Tuning the lattice parameter a of ZrHf2TiO8 (P-4m2) by pressure

This page records a search for the pressure that brings the lattice parameter a of ZrHf2TiO8 (P-4m2) to 3.5339 Å (tolerance 0.0010 Å), using PET-MAD-S 1.6 as implemented in UPET. Only the following settings can be computed: 0, 1.5, 3 and 6 GPa.

A first calculation at 1.5 GPa gives a value of 3.5298 Å.
The result up to this point is too low. Given that pressure usually shortens the lattice parameters, the setting 0 GPa is taken next, and it gives 3.5367 Å.
The target of 3.5339 Å lies between the results for 0 GPa and 1.5 GPa, which are neighbouring settings, but neither result falls within the tolerance. The closer of the two is 0 GPa, with 3.5367 Å. Linear interpolation between the two results places the target at about 0.6 GPa.